The aim is to find the strain along [001] under uniaxial stress at which the transverse strain of Sr2RuSnO6 (I4/m) reaches −0.55 %, to within 0.05 %. This is determined from calculations with PBE in VASP 6.6.1. Results can only be obtained for -1.6, -0.8, +0.8 and +1.6 %.

The initial calculation, at −1.6 %, returns 0.53 %.

At this stage the result is too high. It is known that a crystal that is stretched in one direction usually shrinks across it, so the search moved to −0.8 %, which gave 0.27 %.

A straight line through the last two runs reaches the target at about +1.72 %. The nearest available setting is +1.6 %, which gives −0.54 %.

The result is within the tolerance, and no further runs are needed.